## Screening crystals that contain tin for a target mean nearest-neighbour distance

To identify which of 11 crystals that contain tin has a mean nearest-neighbour distance of 2.5972 Å, within 0.0500 Å, candidates are calculated singly with revTPSS in VASP 6.6.1. The mean atomic mass of each candidate is already known and is listed below.

```
candidate   structure  mean atomic mass (u)
SnAs        rock salt                 96.82
InSn             R-3m                116.76
Li2SnTeO6          R3                 35.62
Si5Sn            P3m1                 43.19
SiGeSn2O8        Imm2                 38.84
BaSn2PbO6        Amm2                 67.79
GeSnSeS          P3m1                 75.59
SnP         rock salt                 74.84
Cs2SnI6         Fm-3m                127.33
SnO2         P6_3/mmc                 50.24
YSn3       Cu3Au type                111.26
```

In earlier results for crystals that contain tin, the mean nearest-neighbour distance is mostly larger when the mean atomic mass is higher. This relation is used to select the next candidate.

1. First, InSn is calculated. Its mean nearest-neighbour distance is 3.2962 Å.
2. With the result too high, the search turns to a lower mean atomic mass. SnP, with 74.84 u, gives 2.7682 Å.
3. A straight line through the last two results puts the target at a mean atomic mass of about 61.26 u. Of the remaining candidates, BaSn2PbO6 comes nearest (67.79 u) and gives 2.1874 Å.

The search ends without a match. From the results so far and the rule that guided the search, the wanted crystal should have a mean atomic mass between 67.79 u and 74.84 u, but none of the untried candidates lies in that interval. The closest result was that of SnP, at 2.7682 Å.